Question: which share of Hg replaced by Mg gives Cd2Hg8TeSeS8 (Pm) a mean nearest-neighbour distance of 2.4750 Å, within 0.0040 Å? It is answered by runs with PBEsol in VASP. Runs can be done only at 0, 37.5, 62.5, 75 and 100 %.

At 62.5 %, the first run gives 2.4975 Å. Since the value is too high and a single run gives no direction, a second run follows at 100 %, with 2.4734 Å. The search therefore ends here, after two runs, with a result close enough to 2.4750 Å. An interpolation between the runs puts exactly 2.4750 Å at about 97.5 %.